How to tune the lattice parameter a of Ge (diamond) through the share of Ge replaced by Si

For Ge (diamond), we want to find the share of Ge replaced by Si at which the lattice parameter a comes to 5.655 Å, within 0.010 Å. We answer this with calculations using Tersoff in LAMMPS. The settings available to us are limited to 0, 37.5, 62.5, 75 and 100 %, so the search has to stay within these values.

The search starts at 75 %, where the result is 5.486 Å. We are too low so far. A single run does not show which way to go, so a second run at 100 % is needed. It gives 5.432 Å. That step moved us away from the target. So we turn around and try 62.5 %, on the other side, which gives 5.514 Å. The value moved toward the target without reaching it. The next run goes further, to 37.5 %, and gives 5.570 Å. We are closer now, though not yet there. Continuing the same way to 0 % gives 5.657 Å. This is close enough to the target of 5.655 Å, so the search ends after five runs. Interpolating between our results, we find that the value would be exactly 5.655 Å at about 0.9 %.

For reference, here are all the runs from this example, listed in the order they were made.

\begin{tabular}{lr}
\hline
share replaced (\%) & a (Å) \\
\hline
75 & 5.486 \\
100 & 5.432 \\
62.5 & 5.514 \\
37.5 & 5.570 \\
0 & 5.657 \\
\hline
\end{tabular}